At which strain along [1-100] under uniaxial stress does the uniaxial stress of Li2TaNbO6 (R-3) come to −1.6 GPa, within 0.3 GPa? We answer this with SevenNet-l3i5 calculations in SevenNet. We can only run the calculation at -1.5, -0.75, +0.75 and +1.5 %.

Our first run is at +0.75 % and gives 1.4 GPa.

The value so far is too high. Since more stretching needs more tensile stress, the next setting to try is −1.5 %, which gave −2.9 GPa.

From a straight line through the two latest points, the target should lie near −0.82 %. At −0.75 %, the nearest available setting, we get −1.5 GPa.

This meets the target of −1.6 GPa within the tolerance, so no further runs are needed.

Here is a summary of all the runs above, listed in the order we ran them.

```
strain (%)  uniaxial stress (GPa)
0.75                          1.4
−1.5                         −2.9
−0.75                        −1.5
```